Which biaxial strain in the (001) plane gives Fe2Ni5 (C2/m) the volume per atom we want

The question here is at which biaxial strain in the (001) plane the volume per atom of Fe2Ni5 (C2/m) reaches 10.90 Å³, within 0.02 Å³. We answer it with PBEsol calculations in VASP. The available settings are 0, +1.5, +3 and +4.5 %, and no others can be run.

The first run, at 0 %, gives 10.60 Å³.

Given that stretching a crystal usually gives it more volume, and with the last value too low, the search moves on to +3 %. That run gives 10.90 Å³. This falls inside the tolerance, so the search is finished.